**Setting share of As replaced by Se so that Ga3AlAs4 (Cm) has the wanted lattice parameter b**

Search over share of As replaced by Se for Ga3AlAs4 (Cm): the lattice parameter b should come to 4.0572 Å within 0.0050 Å. Calculations: PET-OMat-S, UPET 0.3.1. Only the settings 0, 6.25, 12.5 and 25 % are open for runs.

The first run, at 6.25 %, gives 4.0688 Å.

Above target. To find the direction, a second run at 0 %: 4.0562 Å.

That lies close enough to the target of 4.0572 Å, and the search stops here after two runs.

Exactly 4.0572 Å corresponds to about 0.50 %, by interpolation.